We seek the biaxial strain in the (11-20) plane at which the density of BP (wurtzite) reaches 3.092 g/cm³ within 0.010 g/cm³, using calculations with WC in GPAW 26.7.0. The accessible settings are limited to -3.6, -2.4, -1.2 and 0 %.

We start at −3.6 %, which gives 3.195 g/cm³. −1.2 % is chosen next because the value is too high and stretching a crystal usually lowers its density. It gives 3.064 g/cm³. With the target between the values at −3.6 % and −1.2 %, the next run is at the intermediate setting −2.4 %. It gives 3.130 g/cm³. The target of 3.092 g/cm³ falls between the results for −2.4 % and −1.2 %, two adjacent settings, and no available setting reaches it within tolerance. The closest run is −1.2 %, giving 3.064 g/cm³. Straight-line interpolation puts the target at roughly −1.7 %.

For reference, the complete sequence of runs is tabulated below.

| strain (%) | density (g/cm³) |
|---|---|
| −3.6 | 3.195 |
| −1.2 | 3.064 |
| −2.4 | 3.130 |